## Finding the biaxial strain in the (001) plane that gives ZnCd3S4 (Pm) a chosen density

The task is to find the biaxial strain in the (001) plane at which ZnCd3S4 (Pm) has a density of 4.678 g/cm³, give or take 0.006 g/cm³. We use Stillinger-Weber in LAMMPS and try one setting after another. Only -1, -0.5, 0, +0.5 and +1 % are available as settings for the runs, and any answer must be chosen from among them.

The first run is made at +1 % and gives a value of 4.630 g/cm³.
With a value that is too low, we can use what physics tells us to pick the next setting. In this case stretching a crystal usually lowers its density, which points toward +0.5 %, and that setting gives 4.661 g/cm³.
A straight line through the last two runs reaches the target at about +0.23 %. The nearest setting available is 0 %, and it gives 4.693 g/cm³.
No setting hits the target 4.678 g/cm³ within the tolerance. It lies between the results for 0 % and +0.5 %, two neighbouring settings, and 0 % is the nearer of them, with 4.693 g/cm³. A straight line between those two results would meet the target at about +0.23 %.